The search covers 9 crystals that contain gallium, looking for an estimated Vickers hardness of 7.93 GPa within 0.20 GPa, and each candidate is calculated individually with PET-OMat-S in UPET 0.3.1.

Earlier calculations already give the mean nearest-neighbour distance for every candidate, as listed here:

```
candidate     structure  mean nearest-neighbour distance (Å)
GaIn2Sb2P          Imm2                                2.600
Ga3InAsN3          P3m1                                2.068
AlGa3SbAs3          R3m                                2.525
AlGa3In4As8       I-4m2                                2.551
Ga3InAsN3            Cm                                2.074
Al2Ga3InAs5P         Cm                                2.467
Al2Ga2SbAsP2        P-4                                2.439
GaIn2Sb2As        I-4m2                                2.707
Al5GaSb3As3        P3m1                                2.549
```

In earlier results for crystals that contain gallium, those with a larger mean nearest-neighbour distance have mostly had a lower estimated Vickers hardness, and this guides the choice here. The search begins with Al2Ga2SbAsP2, for which the estimated Vickers hardness is 6.01 GPa. As the result lies below the target, the search continues with Ga3InAsN3 (Cm), where the mean nearest-neighbour distance is smaller at 2.074 Å, and obtains 7.63 GPa. Being too low, this calls for a candidate with a mean nearest-neighbour distance that is smaller. Ga3InAsN3 (P3m1), at 2.068 Å, gives 7.94 GPa. That matches the target of 7.93 GPa, and the search ends after three runs.